Search among crystals that contain tin for a target band gap

It is to be determined which of 10 crystals that contain tin reaches a band gap of 3.8 eV, with a tolerance of 0.1 eV. The calculations are run one candidate at a time in VASP 6.6.1, with r2SCAN. The crystal structures had been relaxed with PBE before these calculations. The table below gives the known mean atomic mass of every candidate.

```
candidate            mean atomic mass (u)
Mo3GeSnC3 (P3m1)                       64
Si3Ge3Sn4 (Imm2)                       78
BaAl2SnO6 (P4/mmm)                     41
SnO2 (P4_2/nmc)                        50
Si2SnO6 (C222)                         30
Ba3Hf2SnO9 (P4/mmm)                    69
SiGe2SnO8 (P2)                         35
Sr2TiSnO6 (Amm2)                       44
Ca2TiSnO6 (R3m)                        34
Ge3Sn (P3m1)                           84
```

Among crystals that contain tin, a higher mean atomic mass has mostly been found together with a smaller band gap in earlier results. The choice of the next candidate was guided by this.

The search is started with BaAl2SnO6. Its band gap is found to be 0.0 eV. The value lies below the target, and a candidate with a lower mean atomic mass is taken: Si2SnO6 (30 u), which gives 3.8 eV. Si2SnO6 meets the target with 3.8 eV, after two runs.